We searched 11 crystals of three elements for one with a band gap of 1.583 eV, within 0.100 eV, computing the band gap of each candidate in turn with PBE+D3 in GPAW. We took structures that had already been relaxed with PBE.

The mean atomic mass, already known for every candidate, is listed below.

| candidate | structure | mean atomic mass (u) |
|---|---|---|
| CuAgAu2 | P4/mmm | 141 |
| In2SbAs | Pmn2_1 | 107 |
| GaIn3S6 | R3 | 61 |
| ZnHg2S3 | C2 | 94 |
| SiGeO4 | P2_1 | 27 |
| Ag3NO4 | P-43n | 50 |
| Zn2TeSe | P3m1 | 84 |
| InCuSe2 | I-42d | 84 |
| Cs2AgBi | Cmcm | 146 |
| Mg7ZnS8 | P3m1 | 31 |
| AlGa5P6 | Cm | 47 |

In earlier results for crystals of three elements, the band gap was mostly smaller where the mean atomic mass was higher. The search uses this as a guide.

1. Starting with Cs2AgBi, we obtain 0.754 eV.
2. This is too low, so we turned to a crystal with a lower mean atomic mass: In2SbAs, whose mean atomic mass is 107 u, gives 0.000 eV.
3. The result for In2SbAs moved away from the target, against the rule of thumb, so the mean atomic mass is clearly not all that counts. We continued the search nonetheless. Since the result is too low, we chose GaIn3S6, whose mean atomic mass is lower at 61 u, and obtained 0.192 eV.
4. Too low, so a lower mean atomic mass was needed next. Mg7ZnS8, with a mean atomic mass of 31 u, yields 3.038 eV.
5. A linear estimate from the last two results points to a mean atomic mass of about 46 u. Among those left, AlGa5P6 (47 u) is closest, with a result of 1.671 eV.

The target, 1.583 eV, is thus matched within the tolerance, and the search ends with this crystal after five runs.